The task is to find the shear strain between [0001] and [1-100] at which Hf4TiNbN6 (P3m1) has a mean nearest-neighbour distance of 2.15 Å, to within 0.01 Å. The calculations use PBEsol in VASP. The calculations can be set up for the following settings and no others: 0, +1.8, +3.6 and +5.4 %.

Starting at +1.8 % gives 2.19 Å. Too high, but a single point does not tell the direction. The second run, at 0 %, gives 2.21 Å. The linear estimate from the last two runs is about +5.4 %. We use the closest setting, +5.4 %, and get 2.15 Å. The deviation from the target of 2.15 Å is within the tolerance, so no further runs are needed.